At which biaxial strain in the (0001) plane does the band gap of Ga3InSe4 (P3m1) equal 0.67 eV, within 0.02 eV? The question is answered by PBE+D3(BJ) calculations in GPAW 26.7.0. No settings other than -1.5, -1, -0.5 and 0 % are accessible to calculation.

Starting at −1.5 %, the calculation gives 0.89 eV. At the limit of the range the value obtained was higher than required. The search therefore moves inward to −1 %, for which the calculation gives 0.78 eV. The straight line through the two most recent points crosses the target at about −0.50 %. A run at −0.5 %, the nearest available setting, gives 0.67 eV. This satisfies the tolerance. In total the search comprised three runs.

A complete list of the runs, in the order in which they were made, is given in the table below.

```
strain (%)	band gap (eV)
-1.5	0.89
-1	0.78
-0.5	0.67
```